We seek, among 12 crystals of three elements, a crystal whose longitudinal speed of sound equals 6.204 km/s to within 0.200 km/s, calculating the longitudinal speed of sound of each candidate in turn with the unnamed code using PBE.

The table below lists the mean nearest-neighbour distance of each candidate, taken from earlier calculations.

\begin{tabular}{lrr}
\hline
candidate & structure & mean nearest-neighbour distance (Å) \\
\hline
SrSn3Te4 & Pm-3m & 3.2496 \\
BaTaO3 & cubic perovskite & 2.2295 \\
Si9Ge3N16 & P1 & 1.7520 \\
FeHgPt2 & P4/mmm & 2.7066 \\
Al2CuAg & P2/m & 2.6989 \\
Ga2AsP & P-4m2 & 2.4276 \\
MgCo2O4 & spinel & 1.9364 \\
SiGe4Sn3 & P-43m & 2.5550 \\
NbWMo2 & Heusler & 2.7690 \\
CaSiGe & R3m & 2.6941 \\
AlCo2W & P4/mmm & 2.5027 \\
Ge3Se2S & Immm & 2.7677 \\
\hline
\end{tabular}

Earlier results for crystals of three elements show that those with a larger mean nearest-neighbour distance mostly have a lower longitudinal speed of sound, and this trend guided the choice of candidates.

CaSiGe is taken as the first candidate and yields 5.815 km/s. Because the last value is too low, AlCo2W is chosen next for its smaller mean nearest-neighbour distance of 2.5027 Å, yielding 6.109 km/s. This value matches the target of 6.204 km/s within the tolerance, so this crystal is the one sought.